# Searching crystals of four elements for a wanted effective electron mass

Among 12 crystals of four elements, I searched for one with an effective electron mass of 0.09 mₑ, to within 0.01 mₑ, calculating candidates one by one with PBE in VASP.

From earlier calculations I already have the band gap for every candidate, listed below.

| candidate | structure | band gap (eV) |
|---|---|---|
| ZrSi4GeN8 | R3m | 1.351 |
| Rb2ScAgBr6 | Fm-3m | 2.750 |
| AlInAg2O4 | P-6m2 | 0.536 |
| LuAl2BiO6 | R32 | 2.615 |
| HfGaN2F | P-6m2 | 1.521 |
| Mg4ZrSiO8 | C2/m | 3.127 |
| Zn2Cd4Se3S3 | P3m1 | 0.595 |
| K2NbSbO6 | Fm-3m | 1.999 |
| AgSn2SbO6 | R3 | 1.594 |
| Cs2Sn2I3Br3 | Pmmm | 0.425 |
| Al6GaBN8 | P-42m | 3.271 |
| LuAlCdC2 | P-4m2 | 0.586 |

I rely on a trend seen in earlier results for crystals of four elements: those with a larger band gap mostly have a larger effective electron mass.

My first calculation is for LuAlCdC2. The result is 0.21 mₑ.

That is too high, so I take a crystal with a smaller band gap: Cs2Sn2I3Br3, with 0.425 eV. It gives 0.10 mₑ.

That matches the target of 0.09 mₑ, so the search ends here after two runs.